We looked for the biaxial strain in the (100) plane that brings the density of Er2BiO2 (I4/mmm) to 9.75 g/cm³ (tolerance 0.02 g/cm³), calculating with PET-OMat-S in UPET. Calculations can only be run at the following settings: -1.5, -0.75, 0, +0.75 and +1.5 %.

We started at 0 %, which gives 9.57 g/cm³. Stretching a crystal usually lowers its density, as is well established. With the value too low, the search moves to -0.75 % and obtains 9.67 g/cm³. Linearly, the target should lie near -1.35 %. The closest setting available is -1.5 %, and it gives 9.76 g/cm³. This is close enough to 9.75 g/cm³, and the search ends after three runs.